### Finding a crystal with a given ionisation energy among films that contain zinc

Aim: among 10 films that contain zinc, find one with an ionisation energy of 5.66 eV, within 0.05 eV. Candidates are calculated one by one with HSE06@PBE in GPAW 26.7.0. Before these calculations, each structure was relaxed with PBEsol.

Earlier calculations give the following band gap for the candidates.

```json
[
  {"candidate": "Zn2CdSeS2(100)", "crystal structure": "Imm2", "film": "5.9 Å", "band gap (eV)": 2.916},
  {"candidate": "ZnHgSeS(11-20)", "crystal structure": "R3m", "film": "4.1 Å", "band gap (eV)": 2.660},
  {"candidate": "Mg3ZnO4(010)", "crystal structure": "C2/m", "film": "4.5 Å", "band gap (eV)": 2.325},
  {"candidate": "Zn2TeS(11-20)", "crystal structure": "R3m", "film": "4.0 Å", "band gap (eV)": 3.604},
  {"candidate": "LiZnPS4(100)", "crystal structure": "I-4", "film": "8.6 Å", "band gap (eV)": 3.851},
  {"candidate": "ZnBeTeS(010)", "crystal structure": "Cm", "film": "5.8 Å", "band gap (eV)": 2.460},
  {"candidate": "ZnGaPS(11-20)", "crystal structure": "R3m", "film": "3.8 Å", "band gap (eV)": 3.440},
  {"candidate": "ZnCdSeS(11-20)", "crystal structure": "R3m", "film": "8.0 Å", "band gap (eV)": 2.701},
  {"candidate": "ZnTe(110)", "crystal structure": "zinc blende", "film": "10.7 Å", "band gap (eV)": 2.552},
  {"candidate": "Zn2Cd2S3O(11-20)", "crystal structure": "–", "film": "8 Å, O at the surface", "band gap (eV)": 2.963}
]
```

Guide for the search: in films that contain zinc, earlier results pair a larger band gap mostly with a higher ionisation energy.

For LiZnPS4(100), calculated first, the result is 7.01 eV. The result is too high. The next candidate is ZnBeTeS(010), with a smaller band gap of 2.460 eV. It gives 6.23 eV. Since the value is above the target, Mg3ZnO4(010) follows, with its smaller band gap of 2.325 eV. It gives 5.63 eV. The target was 5.66 eV, and this crystal meets it. Search stopped after three runs.